We ask which of 14 crystals of space group P-6m2 that contain molybdenum has a Debye temperature of 284.87 K, within 10.00 K. We compute the Debye temperature for one candidate at a time with MACE-MPA-0 in MACE. We list the candidates together with their known mean atomic masses.

```
candidate  mean atomic mass (u)
TiMo2N3                    47.0
CrMoP2                     52.5
Ni6WMo                     79.0
TaCrMo2N4                  60.1
RuMo3N4                    55.6
VMo2N3                     47.5
TiMo3N4                    49.0
VCrMo2N4                   43.9
Ni4WMo3                    88.3
HfMo2N3                    68.7
NbCrMo2N4                  49.1
MnMoN2                     44.7
TaCo4Mo                    85.4
TiCo6Mo                    62.2
```

In earlier results for crystals of space group P-6m2 that contain molybdenum, a higher mean atomic mass usually accompanies a lower Debye temperature. Candidates are chosen with this in mind.

The search begins with VMo2N3. Its Debye temperature is 712.36 K.

Since the value is above the target, we try Ni4WMo3, with a higher mean atomic mass of 88.3 u. This gives 282.22 K.

The search is complete after two runs, as this crystal meets the target within the tolerance.